### Adjusting pressure to reach a chosen lattice parameter b in Al6CuRu2 (C2/m)

Question: at which pressure does the lattice parameter b of Al6CuRu2 (C2/m) reach 3.133 Å, within 0.003 Å? Calculations with PBEsol in SIESTA are used to find out. We can set up runs at 0, 2.5, 5 and 10 GPa and at no other setting.

Starting at 0 GPa, the calculation gives 3.147 Å. Current value too high. As pressure usually shortens the lattice parameters, 5 GPa is the setting to try now. It gives 3.117 Å. Straight-line estimate: 2.3 GPa. The run at 2.5 GPa, nearest to it, yields 3.132 Å. Target reached, and the search ends after three runs.

Below are the runs, in the order they were done.

| pressure (GPa) | b (Å) |
|---|---|
| 0 | 3.147 |
| 5 | 3.117 |
| 2.5 | 3.132 |